Searching among films that contain sodium for a prescribed band gap

Which of 11 films that contain sodium has a band gap of 1.71 eV, within 0.10 eV, is examined here with LDA in SIESTA 5.4.2, the band gap being calculated for one candidate at a time.

Values of the mean nearest-neighbour distance are available from earlier calculations for all candidates and are collected in the table below.

```
candidate	crystal structure	film	mean nearest-neighbour distance (Å)
Na11Ag4Bi5(110)	–	13 Å, Ag at the surface	3.018
Na2Te(110)	antifluorite	10.2 Å	3.016
Na3Bi(110)	–	13 Å, Na at the surface	3.167
KNa2Bi(10-10)	–	9 Å, K at the surface	3.034
Na3P(0001)	P6_3/mmc	17.5 Å	2.829
Na3Ag2Cl5(001)	–	14 Å, Ag at the surface	2.665
NaBiF4(11-20)	R-3m	6.0 Å	2.248
NaCl(001)	rock salt	5.6 Å	2.713
Na11Au4Bi5(110)	–	13 Å, Au at the surface	2.993
NaTlF2(11-20)	R-3m	7.0 Å	2.268
NaSnP(11-20)	P6_3mc	5.8 Å	2.613
```

Among films that contain sodium, a larger mean nearest-neighbour distance has been found in earlier results to go mostly with a smaller band gap, and the selection was guided accordingly.

The search is begun with Na3P(0001), giving 0.62 eV.

The result lies below the target. Accordingly, Na3Ag2Cl5(001), whose mean nearest-neighbour distance of 2.665 Å is smaller, is calculated next and gives 1.76 eV.

The target of 1.71 eV is reached within the tolerance, and the search was completed after two runs with this crystal.